MgGeO3 (R-3): vary strain along [11-20] under uniaxial stress until the minimum direct gap is 4.01 eV (tolerance 0.01 eV). Calculated with LDA using SIESTA. Runs are available only at -0.75, 0, +0.75 and +1.5 %.

Run 1, at +1.5 %: 3.81 eV. Result of the first run is below the target. That run already sat at the limit of the range, so the search can only move one way. 0 % gives 3.96 eV. From a linear fit to the last two runs, target near −0.50 %. Closest setting −0.75 % gives 4.00 eV. That meets the tolerance. No further runs needed.

The runs so far are listed below in chronological order.

```
strain (%),minimum direct gap (eV)
1.5,3.81
0,3.96
-0.75,4.00
```